Which pressure gives the volume per atom we want for WS2 (P6_3/mmc)

This search looks for the pressure at which the volume per atom of WS2 (P6_3/mmc) hits 16.652 Å³ to within 0.070 Å³, using rev-vdW-DF2 as implemented in Quantum ESPRESSO. Calculations can be done at 0, 2, 4 and 6 GPa, and at no other setting.

We start at 0 GPa and get 17.995 Å³. The value so far is too high. Since pressure lowers the volume per atom, the next setting to try is 2 GPa, which gives 17.338 Å³. Fitting a straight line to the last two runs gives an estimate of about 4.1 GPa. We take 4 GPa, as close as we can get, and obtain 16.874 Å³. Since the last step fell short, the next setting is 6 GPa, beyond it. It yields 16.503 Å³. We stop here with no setting that works. The results for 4 GPa and 6 GPa lie on either side of 16.652 Å³, and these two settings are next to each other, so there is nothing in between to try. Neither is within the tolerance. The closest is 6 GPa, giving 16.503 Å³, and a straight line between the two results crosses the target at about 5.2 GPa.